Biaxial strain in the (001) plane needed for the target volume per atom of IrRuO4 (P2_1/c)

This report tracks a search for the biaxial strain in the (001) plane that brings the volume per atom of IrRuO4 (P2_1/c) to 9.18 Å³ within 0.02 Å³, using PBEsol in VASP 6.6.1. At present, runs can be done only at -4.5, -3, -1.5 and 0 %.

Run 1 at 0 % gives 9.49 Å³. It is known that stretching a crystal usually gives it more volume. With the value too high, the next setting is -1.5 %, and it gives 9.34 Å³. A straight line through the last two runs reaches the target at about -3.1 %. The nearest available setting, -3 %, gives 9.19 Å³. That lies within tolerance of the target of 9.18 Å³. The search ends after three runs.

Runs to date, in order of execution:

```
strain (%)  volume per atom (Å³)
0                           9.49
-1.5                        9.34
-3                          9.19
```